GaN (zinc blende): the biaxial strain in the (110) plane is sought at which the density equals 6.38 g/cm³ within 0.01 g/cm³. Runs use PBEsol in VASP 6.6.1. Runs are available only at -3, -2, -1 and 0 %.

The search begins at 0 %, with a result of 6.12 g/cm³. Current result: too low. Because stretching a crystal usually lowers its density, the search moves to −2 %. Result: 6.29 g/cm³. By a linear estimate the target lies at about −3.1 %. The next run is at the nearest available setting, −3 %: 6.38 g/cm³. This meets the target of 6.38 g/cm³ within tolerance, so no further runs are needed.